Which biaxial strain in the (10-10) plane gives AlGaO3 (R32) the wanted mean nearest-neighbour distance

For AlGaO3 (R32), we vary the biaxial strain in the (10-10) plane and calculate the mean nearest-neighbour distance with r2SCAN in the unnamed plane-wave code until it meets 1.865 Å, within 0.003 Å. The available runs cover -3.6, -2.4, -1.2 and 0 % and no other settings.

We start at 0 % and obtain 1.891 Å. The value so far is too high. Since stretching a crystal usually moves its atoms apart, the search moves to -1.2 %, which gives 1.875 Å. The last two runs, joined by a straight line, point to roughly -1.9 %. At -2.4 %, the nearest available setting, the result is 1.860 Å. The search ends without a match. -2.4 % and -1.2 % are adjacent settings whose results enclose the target of 1.865 Å, but neither lies within the tolerance. The best result comes from -2.4 %, which gives 1.860 Å. Interpolating linearly, the target corresponds to about -2.0 %.